### Search for the pressure at which Ga3In2P5 (R3m) reaches a target volume per atom

Which pressure gives Ga3In2P5 (R3m) a volume per atom of 20.7 Å³, within 0.1 Å³? This is determined with PBEsol in the unnamed code. No settings other than 0, 2, 4 and 6 GPa are available for runs.

The first run, at 2 GPa, gives 21.6 Å³. So far the result is too high, and because pressure lowers the volume per atom, the search moves to 6 GPa: 20.7 Å³. This is within the tolerance. The search is complete after two runs.